**Dependence of the volume per atom of PbTiO3 (P4mm) on strain along [001] under uniaxial stress**

At which strain along [001] under uniaxial stress does PbTiO3 (P4mm) attain a volume per atom of 14.135 Å³, within 0.010 Å³? The question was addressed by a series of PW91 calculations in Quantum ESPRESSO. No settings other than -1.6, -0.8, 0, +0.8 and +1.6 % are accessible in the calculations.

The first run, at 0 %, gave 13.995 Å³. It is known that stretching a crystal usually gives it more volume. Because the current value is too low, +0.8 % was chosen next, and it yielded 14.064 Å³. Joining the last two results by a straight line puts the target at roughly +1.62 %. At +1.6 %, the nearest available setting, the result was 14.136 Å³. The target of 14.135 Å³ is thereby met within the tolerance, and the search was stopped.

The following table collects every run described in this section, ordered as they were made.

| strain (%) | volume per atom (Å³) |
|---|---|
| 0 | 13.995 |
| 0.8 | 14.064 |
| 1.6 | 14.136 |